## A target minimum optical phonon frequency among crystals of space group P3m1

Among 13 crystals of space group P3m1, a crystal with a minimum optical phonon frequency of 23.7 cm⁻¹ within 3.0 cm⁻¹ is sought. The minimum optical phonon frequency is calculated for one candidate at a time, with PET-OMat-S in UPET 0.3.1. For each candidate, the bulk modulus has been obtained in earlier calculations. The values are as follows.

\begin{tabular}{lr}
\hline
candidate & bulk modulus (GPa) \\
\hline
Cu6Te2SeS3 & 70.3 \\
SiSn2Pb5 & 30.5 \\
TiTa3N2 & 237.7 \\
CoCu2Ag & 132.5 \\
AlGaBAs3 & 75.4 \\
Ni2CuIr3 & 243.1 \\
AlGa2AsP2 & 71.7 \\
ZrHf2CN2 & 230.5 \\
AlGa2P2N & 89.2 \\
Mg5HgTeSe5 & 42.1 \\
Zn3TeS2 & 55.6 \\
Ba2SbI & 17.6 \\
Ti2TaSiC4 & 176.6 \\
\hline
\end{tabular}

Among crystals of space group P3m1, a higher bulk modulus has mostly gone with a higher minimum optical phonon frequency in earlier results. The choice of candidate is guided by this.

The minimum optical phonon frequency of SiSn2Pb5, taken first, comes out as 12.1 cm⁻¹. As the last value lies below the target, Cu6Te2SeS3, with a higher bulk modulus of 70.3 GPa, follows. It yields 23.7 cm⁻¹. The target of 23.7 cm⁻¹ is met, so this is the crystal that was looked for.